We looked for the thickness of a hydrogen-capped film with (11-20) faces at which the minimum direct gap of Si (P6_3/mmc) comes to 3.1 eV, allowing a tolerance of 0.1 eV. Each run used HSE06 in VASP. Structures were relaxed with LDA first, and the properties were then calculated on those fixed structures with a different method. Calculations are available only at the following settings: 5.7, 7.6, 9.5 and 11.4 Å.

The search begins at 11.4 Å, which gives 2.0 eV. The first run sat at one end of the available settings and its value came out too low. That leaves only the settings on one side, so the next run uses 7.6 Å, which gives 2.6 eV. The last step went the right way but not far enough, so the next run is at 5.7 Å, further on. It gives 3.1 eV. The search is finished: the result lies within the tolerance, reached in three runs.